## The biaxial strain in the (001) plane required for a chosen density in W3MoTe6Se2 (Pm)

At which biaxial strain in the (001) plane does the density of W3MoTe6Se2 (Pm) come to 9.198 g/cm³, to within 0.006 g/cm³? We answer this question with PBE+D3(BJ) calculations in GPAW. The search is restricted to the settings at which runs can be performed, namely -1, -0.5, 0, +0.5 and +1 %.

At 0 %, the initial run gives 9.227 g/cm³. We know from physics that stretching a crystal usually lowers its density. With the present value too high, the appropriate next setting is +1 %, and the calculation there gives 9.174 g/cm³.

A linear estimate from the last two results places the target near +0.55 %. We therefore run at +0.5 %, the nearest setting available, and obtain 9.202 g/cm³. The result therefore meets the target within the tolerance. In total, three runs were needed.

For reference, the table below lists every run described above, in the order in which it was made.

```
strain (%)  density (g/cm³)
0                     9.227
1                     9.174
0.5                   9.202
```